### How the pressure controls the lattice parameter c of SiO2 (I4/mmm)

The question here is at which pressure the lattice parameter c of SiO2 (I4/mmm) reaches 5.2109 Å, within 0.0010 Å, and we answer it with PBEsol calculations in Quantum ESPRESSO 7.5. Keep in mind, though, that runs are possible at 0, 3, 6, 9 and 12 GPa and nowhere in between.

Our opening run at 6 GPa yields 5.2229 Å. The value so far is too high, and since pressure usually shortens the lattice parameters, the next setting to try is 12 GPa, which gives 5.2108 Å. That result is within the tolerance, and the search ends. Exactly 5.2109 Å would come at about 11.95 GPa, interpolating between the runs.